At which biaxial strain in the (100) plane does the minimum direct gap of Sc3AlGa2N6 (Cm) reach 2.444 eV, within 0.010 eV? We answer this with AM05 calculations in SIESTA. All structures had been relaxed with PBE before these calculations. Runs can be performed at -0.8, 0, +0.8 and +1.6 %, but not at any intermediate setting.

Starting at +1.6 %, we obtain 2.266 eV.

A value that is too low at an end setting leaves only one direction open. Moving that way, we try +0.8 % next and find 2.350 eV.

Fitting a straight line to the last two runs gives about −0.10 %. Running at 0 %, the nearest setting, yields 2.446 eV.

This lies within the tolerance, which completes the search.